The question is which of 9 crystals of space group Cm reaches a longitudinal speed of sound of 6.6 km/s, within 0.1 km/s. Each candidate is calculated in turn, with PET-OMat-S in UPET. Table: mean nearest-neighbour distance for each candidate, from earlier calculations.

```
candidate	mean nearest-neighbour distance (Å)
BiAsSe4	2.616
ScAl2In3N6	2.003
Pt3IrSi4	2.422
Co2Ni	2.465
AlIn5As3P3	2.558
Ni2PdPt2	2.635
Co3Ni3Pd4	2.514
Al2Ga6In4Sb9As3	2.643
Al6SbAs5	2.496
```

For crystals of space group Cm, earlier results link mean nearest-neighbour distance and longitudinal speed of sound. A larger mean nearest-neighbour distance mostly comes with a lower longitudinal speed of sound. The choice below follows this.

Run 1 is for Al2Ga6In4Sb9As3. It gives 3.9 km/s. The result is too low. Next is a crystal with a smaller mean nearest-neighbour distance: ScAl2In3N6, with 2.003 Å. It gives 6.6 km/s. This crystal is the one sought. The search ends.